### Ta3Al3N8 (Pm): adjusting biaxial strain in the (001) plane to reach a chosen density

The question here is which biaxial strain in the (001) plane gives Ta3Al3N8 (Pm) a density of 6.51 g/cm³, within 0.01 g/cm³. We calculate the density with MACE-MPA-0, using MACE. Only the settings -1.5, -0.75, 0, +0.75 and +1.5 % are open to us for calculations.

At -0.75 %, our first run yields 6.63 g/cm³. So far the result is too high. We know that stretching a crystal usually lowers its density. This points to +0.75 %, which yields 6.52 g/cm³. The search stops here, with two runs in total, because this value matches 6.51 g/cm³ closely enough.